Search over share of Si replaced by Sn for a wanted lattice parameter a in ZrSi3O8 (Fmm2)

Search over share of Si replaced by Sn for ZrSi3O8 (Fmm2), target lattice parameter a 6.36 Å within 0.04 Å, using PBE in VASP. The settings are limited to 0, 33.3, 66.7 and 100 %.

First run at 66.7 %: 6.02 Å. Too low, and the direction is not yet known, so a second run at 33.3 %: 5.82 Å. Wrong direction. Next 100 %, on the other side: 6.35 Å. This lies within tolerance. No further runs are needed.